Using r2SCAN in the unnamed code, we calculate the volume per atom of WSnO5 (Cm) at several settings of the pressure, looking for the one that gives 12.293 Å³ within 0.040 Å³. Runs are available at 0, 2.5, 5 and 10 GPa and at no other settings.

We start at 2.5 GPa and get 12.537 Å³. It helps to recall that pressure lowers the volume per atom. With the value too high, this points us toward 10 GPa, which gives 11.880 Å³.

A linear estimate from the last two runs points to about 5.3 GPa. The nearest setting available is 5 GPa, and there the result is 12.293 Å³. This result is close enough to the target, so the search stops after three runs.